Finding the right substitution energy among point defects in crystals that contain nitrogen

The aim here is to find, among 13 point defects in crystals that contain nitrogen, one with a substitution energy of 0.805 eV to within 0.200 eV. Each candidate is calculated in turn using MACE-MPA-0 in MACE. The change in volume per atom of every candidate is already known from earlier calculations. The table below collects these values.

| candidate | crystal structure | defect | change in volume (%) |
|---|---|---|---|
| CrN | I4/mmm | S-doped, cell of 32 atoms | 1.0 |
| Sc2AlIn2N5 | R3m | Cd-doped, cell of 40 atoms | 2.4 |
| Sc4AlInN6 | C2 | Si-doped, cell of 48 atoms | 3.6 |
| In3AsPN | P3m1 | C-doped, cell of 24 atoms | 0.4 |
| Al3Ga2InN6 | P3m1 | Ge-doped, cell of 36 atoms | 0.7 |
| YSc2N3 | Immm | S-doped, cell of 30 atoms | 2.6 |
| Al2In2PN3 | Cm | S-doped, cell of 32 atoms | 3.9 |
| GaIn3N4 | P3m1 | Sn-doped, cell of 32 atoms | 1.5 |
| Si2GeN4 | Pm | Se-doped, cell of 28 atoms | 4.0 |
| GaInAsN | R3m | C-doped, cell of 28 atoms | 0.3 |
| AlGa3In4N8 | P3m1 | Zn-doped, cell of 48 atoms | -1.1 |
| YSc2In2N5 | Imm2 | O-doped, cell of 30 atoms | 0.2 |
| SiGe5N8 | R-3m | Bi-doped, cell of 28 atoms | 6.1 |

Looking at earlier results for point defects in crystals that contain nitrogen, a larger change in volume per atom usually comes with a higher substitution energy. The search makes use of this.

Our first calculation, for Sn-doped GaIn3N4, yields 1.168 eV.

With the result above the target, we try S-doped CrN, whose change in volume per atom of 1.0 % is smaller. Its result is 0.935 eV.

That settles it: this is the crystal the search set out to find.